This section determines the pressure at which the lattice parameter a of Si (diamond) reaches 5.440 Å, within 0.002 Å. The question is answered by calculations with PBE in VASP. The set of permitted settings comprises 0, 0.5, 1 and 1.5 GPa and nothing beyond these.

The starting point is 0 GPa, which gives 5.469 Å.

It is known that pressure usually shortens the lattice parameters. As the value at this stage is too high, the search proceeds to 1 GPa, which gives 5.449 Å.

According to a linear estimate from the last two runs, the target lies at about 1.45 GPa. The calculation is carried out at 1.5 GPa, the nearest available setting, and produces 5.439 Å.

The target is thereby reached within the tolerance, and the search closes after three runs.